Tuning the uniaxial stress of Ta3Si4Ge2 (C2) through the strain along [100] under uniaxial stress

At which strain along [100] under uniaxial stress does the uniaxial stress of Ta3Si4Ge2 (C2) come to -5.79 GPa, within 0.60 GPa? This question is answered here with PET-OMat-S calculations in UPET. Only the settings -2, -1, +1 and +2 % were available for the runs.

Starting at -1 %, the calculation returns -2.83 GPa. Physics gives a clear hint here: more stretching needs more tensile stress. With the value too high, the next setting to try was -2 %, and it produced -5.96 GPa. That is within the tolerance, so this run concluded the search.